Electronic permittivity as the selection criterion among crystals of space group P3m1

The target was an electronic permittivity of 5.66, within 0.40, among 11 crystals of space group P3m1. Calculations used PBE+D3(BJ) in the unnamed code, one candidate at a time. Earlier calculations had already given the band gap for every candidate. These values are shown in the table.

| candidate | band gap (eV) |
|---|---|
| ZrHf3P4I4 | 1.5 |
| Zr3HfP4I4 | 1.4 |
| W4SeS7 | 0.7 |
| Zn3CdBr2Cl6 | 3.1 |
| ZrPI | 1.4 |
| PtSnS4 | 0.7 |
| HfPI | 1.5 |
| ZnCd3Br2Cl6 | 2.9 |
| CdPbI4 | 1.9 |
| Mg2BrCl3 | 4.6 |
| Ca2BrCl3 | 5.0 |

For crystals of space group P3m1, earlier results indicated that the electronic permittivity was mostly lower when the band gap was larger. Candidates were picked on that basis. The search began with Zr3HfP4I4, which gave 12.23. Above target, so the search moved to a larger band gap: Zn3CdBr2Cl6 (3.1 eV) gave 3.77. A straight line through the two latest results set the target near a band gap of 2.7 eV, so ZnCd3Br2Cl6, at 2.9 eV, was calculated next. It gave 3.71. ZnCd3Br2Cl6 did not follow the rule of thumb: its result moved away from the target. Factors besides the band gap played a part, and further candidates were calculated. Since the value fell short of the target, CdPbI4 was chosen for its smaller band gap of 1.9 eV. Its result was 5.86. With this result inside the tolerance, the crystal was identified and no further candidates were examined. The search used four runs.